Picking out a crystal of wanted band gap from crystals that contain selenium

Among 11 crystals that contain selenium, we look for a band gap of 0.27 eV within 0.05 eV. Candidates are run one after another with r2SCAN+D3(BJ) in VASP. Structural relaxation was done separately, with PBEsol.

The candidates and their known mean atomic masses are as follows.

```
candidate,mean atomic mass (u)
Mg2Pb3SeS4 (Imm2),87.74
Sb4Te3Se3 (C2/m),110.68
Si2GeSnSe8 (Imm2),73.27
Hg5SeS4 (I-4m2),121.02
CdSe (wurtzite),95.69
ZnHgSe2 (P6_3mc),105.98
Cd2SeS (R3m),83.96
MgZnSe2 (Cm),61.91
CdHgSeS (P3m1),106.01
Ga2In2TeSe3 (Fmm2),91.70
GaAgSeS (I2_12_12_1),72.16
```

The choice is guided by earlier results for crystals that contain selenium: where the mean atomic mass is higher, the band gap is mostly smaller.

Starting from Sb4Te3Se3, the calculated band gap is 0.00 eV. The value lies below the target. Next is ZnHgSe2, whose mean atomic mass of 105.98 u is lower, and it gives 0.29 eV. With 0.29 eV, ZnHgSe2 reaches the target of 0.27 eV. This took two runs.